**Which biaxial strain in the (001) plane gives the wanted maximum zone-centre phonon frequency without LO shift for SrH2 (Pnma)**

Target: a maximum zone-centre phonon frequency without LO shift of 1050 cm⁻¹ for SrH2 (Pnma), within 2 cm⁻¹. The setting to vary is the biaxial strain in the (001) plane. All runs use PBE in VASP 6.6.1. Settings are fixed in advance. They are -3.6, -2.4, -1.2 and 0 %, and runs are possible at these only.

The search starts at -2.4 %. The result is 1060 cm⁻¹. That is too high. The direction is not yet known. A second run goes at -3.6 %. It gives 1072 cm⁻¹.

The last two runs suggest, on a straight line, a setting of about -1.4 %. The nearest available one is -1.2 %. At -1.2 %, the value is 1049 cm⁻¹. That is close enough to 1050 cm⁻¹. No further runs are needed.